**Which strain along [010] under uniaxial stress gives Mg3ZnO4 (Cmmm) the minimum optical phonon frequency we want?**

The task is to find the strain along [010] under uniaxial stress at which Mg3ZnO4 (Cmmm) has a minimum optical phonon frequency of 163.41 cm⁻¹, within 0.50 cm⁻¹. I use rigid-ion Morse in LAMMPS for the calculations. I can only run the calculations at -2.4, -1.6, -0.8 and 0 %, so the answer must be picked from these settings.

Starting at 0 %, I obtain 170.16 cm⁻¹. My first run already used a setting at one end of the range, and its value came out too high. That leaves only settings on one side, so I try -0.8 % next. It gives 166.81 cm⁻¹. By a straight line through the two most recent points, the target lies at about -1.61 %. At -1.6 %, the closest setting I can use, I get 163.17 cm⁻¹. That is close enough to 163.41 cm⁻¹, and the search ends.

All runs from this section appear in the table below, in the same order as I made them.

```
strain (%)  min. optical phonon at Γ (cm⁻¹)
0                                    170.16
-0.8                                 166.81
-1.6                                 163.17
```